Finding the pressure that gives VCl3 (R-3) a chosen density of states near the Fermi level

Our task is to find the pressure that brings the density of states near the Fermi level of VCl3 (R-3) to 0.839 states/eV per atom, within 0.009 states/eV per atom. Each trial is a calculation with PBE+D3(BJ), run in VASP. Runs can only be made at 0, 2, 4 and 6 GPa.

At 0 GPa, the starting point, the value comes out as 0.946 states/eV per atom. The first setting tried was the outermost one available. The value it produced was too high. Only one direction is left open. The next run uses 2 GPa and returns 0.845 states/eV per atom. The result lies within the tolerance, so no further runs are needed.